Biaxial strain in the (0001) plane required for a given volume per atom in ZnCdSeS (P3m1)

At which biaxial strain in the (0001) plane does the volume per atom of ZnCdSeS (P3m1) reach 22.6 Å³, within 0.1 Å³? This is determined by calculations with PBEsol in VASP. Runs are possible only at the following settings: -3, -2, -1 and 0 %.

Starting at 0 %, a value of 23.5 Å³ is found. The value so far is too high. Since stretching a crystal usually gives it more volume, the next setting was taken on the side this indicates: -2 %, which gave 22.9 Å³.

The last two runs, joined by a straight line, put the target near -3.0 %. At -3 %, the nearest available setting, 22.6 Å³ is obtained. This is within the tolerance, and the search ends.